# Searching crystals that contain boron for a given volume per atom

Our goal is to find, among 12 crystals that contain boron, a crystal with a volume per atom of 12.5 Å³, to within 0.4 Å³. The volume per atom is calculated with PBE in VASP 6.6.1, one candidate at a time.

The mean atomic mass is known for each crystal on the list:

```
candidate    structure  mean atomic mass (u)
MnCoNi2B2         Fmm2                  42.1
Co3AlB           Pm-3m                  42.9
Ta3VB4              Pm                  79.6
Fe2Cu3Pd5B2      F-43m                  71.3
ScBN2             R-3m                  20.9
Ca3Ni7B2          R-3m                  46.1
Mn2CoGeB        I4/mcm                  50.4
LaYNi8B2        P6/mmm                  59.9
ScAl2GaB2N6         Cm                  22.9
BP                R-3m                  20.9
BaMnPd3B          Pnma                  87.1
Cs4Ga3BSe12         P1                  85.0
```

Among crystals that contain boron, earlier results show that a higher mean atomic mass mostly comes with a larger volume per atom. This guides which candidate we try next.

1. We start with ScAl2GaB2N6, and its volume per atom comes out as 10.5 Å³.
2. This is below the target. The next crystal is MnCoNi2B2, whose mean atomic mass of 42.1 u is higher. It gives 8.9 Å³.
3. That went the wrong way: MnCoNi2B2 took us away from the target. The mean atomic mass is only a rough guide. With the value below the target, Mn2CoGeB is tried next for its higher mean atomic mass of 50.4 u. The result is 11.2 Å³.
4. If we draw a straight line through the last two points, the target sits near a mean atomic mass of 55.1 u. The nearest remaining candidate is LaYNi8B2, at 59.9 u, which gives 12.7 Å³.

That matches the target of 12.5 Å³, and we can stop after four runs.